### Determination of the share of Se replaced by Te at which Cd2SeS (P3m1) reaches a target volume per atom

Target: volume per atom of Cd2SeS (P3m1) equal to 27.950 Å³, tolerance 0.200 Å³. Variable: share of Se replaced by Te. Method: PET-OMat-S. Program: UPET 0.3.1. Runs are available only at the following settings: 0, 33.3, 66.7 and 100 %.

First run: setting 100 %, result 31.042 Å³. Run 1 was made at an extreme setting, and its result was too high. The search therefore continues on one side only, with 66.7 %. Result: 29.985 Å³. A straight line through the last two runs reaches the target at about 3 %. The nearest available setting is 0 %, which gives 27.996 Å³. The result agrees with the target of 27.950 Å³ within the tolerance. The search is complete after three runs.

Summary of all runs, in the order carried out:

| share replaced (%) | volume per atom (Å³) |
|---|---|
| 100 | 31.042 |
| 66.7 | 29.985 |
| 0 | 27.996 |